## Finding a crystal with a specified minimum direct gap among crystals of three elements

We screen 10 crystals of three elements for a minimum direct gap of 3.946 eV, with a tolerance of 0.100 eV. Each calculation uses LDA in GPAW and treats a single candidate.

Earlier calculations give the formation energy of each candidate, as listed below.

| candidate | structure | formation energy (eV/atom) |
|---|---|---|
| LiAlS2 | R-3m | -1.391 |
| TiSi3C4 | P3m1 | -0.149 |
| HfSiO4 | I-4m2 | -3.262 |
| Al2TlP3 | I-4m2 | -0.328 |
| LaScO3 | P3m1 | -3.677 |
| LuAsO4 | I4_1/amd | -2.625 |
| Na3HI2 | P4/mmm | -1.004 |
| Mg3ZnS4 | P3m1 | -1.353 |
| Si5GeN8 | Pm | -1.215 |
| Al4As3P | I-42m | -0.503 |

Among crystals of three elements, those with a higher formation energy mostly have a smaller minimum direct gap, according to earlier results. The search uses this trend.

Our first candidate, TiSi3C4, yields 1.059 eV. The result is too low. We therefore pick a crystal with a lower formation energy: HfSiO4, at -3.262 eV/atom. It gives 3.993 eV. It matches 3.946 eV within the tolerance. The search ends after two runs.